## Share of In replaced by Ga as a control on the lattice parameter a of In2O3 (R-3c)

We want the lattice parameter a of In2O3 (R-3c) at 5.3638 Å, within 0.0300 Å. Calculations with MACE-MPA-0+D3(BJ) in MACE tell us which share of In replaced by Ga achieves this. The answer has to come from a fixed set of settings, because runs are possible only at 0, 25, 50, 75 and 100 %.

The first run, at 75 %, gives 5.1520 Å. The value lies below the target. A single run gives no direction, so we add a second run at 50 %, which gives 5.2854 Å. The last two runs, joined by a straight line, put the target at about 35 %. We take 25 % as the nearest setting and find 5.4106 Å. Settings 25 % and 50 % are neighbours, and their results bracket 5.3638 Å. Neither result is close enough. We report 25 % as the closest, at 5.4106 Å, and a linear interpolation puts the target near 34 %.